Finding the biaxial strain in the (111) plane that brings SiC (zinc blende) to a chosen mean nearest-neighbour distance

We look for the biaxial strain in the (111) plane that brings the mean nearest-neighbour distance of SiC (zinc blende) to 1.8587 Å, within 0.0020 Å, using PBEsol calculations in VASP. Each candidate setting must come from this list: -2, -1, 0, +1 and +2 %.

The first run, at +2 %, gives 1.8910 Å. The value so far is too high. Since stretching a crystal usually moves its atoms apart, the next run moves to +1 %, which gives 1.8895 Å. We continue in the same direction to −1 % and obtain 1.8735 Å. A straight line through the last two runs reaches the target at about −2.8 %. The nearest available setting is −2 %, and it gives 1.8598 Å. This result lies close enough to the target of 1.8587 Å, and the search ends after four runs.

The table below lists every run described above, in the order we carried them out.

```
strain (%)  mean nearest-neighbour distance (Å)
2                                        1.8910
1                                        1.8895
−1                                       1.8735
−2                                       1.8598
```